The aim of this search is to find which of 13 crystals of space group Pnma has a mean nearest-neighbour distance of 2.652 Å, within 0.030 Å. The mean nearest-neighbour distance is calculated for one candidate at a time with PBEsol in VASP. The table below gives the known mean atomic mass for every candidate.

```
candidate,mean atomic mass (u)
SiO2,20.03
TiNiGe,59.73
Sc2Se3,65.37
GaCd,91.07
HfFeSi,87.47
PdB,58.62
HfPbO3,86.74
InBiO3,74.36
MnP,42.96
SrMgO2,35.98
LiAgTe,80.80
ZrNiSi,59.33
ZrTaSi,100.09
```

Within crystals of space group Pnma, earlier results suggest that the mean nearest-neighbour distance is mostly larger where the mean atomic mass is higher. The candidates are chosen with this in mind. The first candidate is MnP, whose mean nearest-neighbour distance comes out as 2.242 Å. As the value is too low, the search moved to a higher mean atomic mass, taking InBiO3 (74.36 u). The outcome was 2.185 Å. Contrary to the guiding tendency, InBiO3 led away from the target, which suggests that factors other than mean atomic mass play a part. Further candidates are examined below. Because the result is too low, a candidate with a higher mean atomic mass followed, namely ZrTaSi with 100.09 u. The calculated value is 2.646 Å. As this agrees with the target of 2.652 Å, the crystal in question is the one sought, found after three runs.